## Finding a crystal with a chosen electron affinity among films with (11-20) faces

Out of 11 films with (11-20) faces, the goal is one with an electron affinity of 2.034 eV, within 0.100 eV. Candidates are calculated one after another with LDA in Quantum ESPRESSO 7.5. The crystal structures were relaxed beforehand with PBE, not with the method used for these values.

Earlier calculations give the following band gaps for the candidates:

| candidate | crystal structure | film | band gap (eV) |
|---|---|---|---|
| AlGaInAs3(11-20) | P3m1 | 10.4 Å | 0.84 |
| GaInAsP(11-20) | R3m | 8.3 Å | 1.05 |
| GeTe(11-20) | R3m | 16.9 Å | 0.63 |
| CdS(11-20) | wurtzite | 8.4 Å | 1.64 |
| Cd2AsCl(11-20) | P3m1 | 9.0 Å | 0.66 |
| BaCO3(11-20) | R3m | 10.8 Å | 3.88 |
| InBP2(11-20) | R3m | 7.4 Å | 0.55 |
| ZrSiC2(11-20) | R3m | 9.9 Å | 0.72 |
| ZnBeTeS(11-20) | R3m | 7.8 Å | 1.86 |
| CdSiN2(11-20) | R3m | 9.5 Å | 0.35 |
| LiNbO3(11-20) | R3c | 10.4 Å | 3.09 |

Earlier results for films with (11-20) faces show that those with a larger band gap mostly have a smaller electron affinity. That is a useful guide when choosing the next candidate.

First up is GeTe(11-20), with an electron affinity of 4.405 eV. The result is above the target, so I moved to a crystal with a larger band gap, namely LiNbO3(11-20) (3.09 eV). That gives 3.899 eV. To bring the value down, the next candidate needs a larger band gap. That is BaCO3(11-20), with 3.88 eV, which gives 1.563 eV. So the search ends without a hit. Going by the results so far and the rule that guided the search, the crystal we want should have a band gap between 3.09 eV and 3.88 eV, but none of the candidates left untried falls in that window. The closest we got was BaCO3(11-20)'s, at 1.563 eV, after three runs.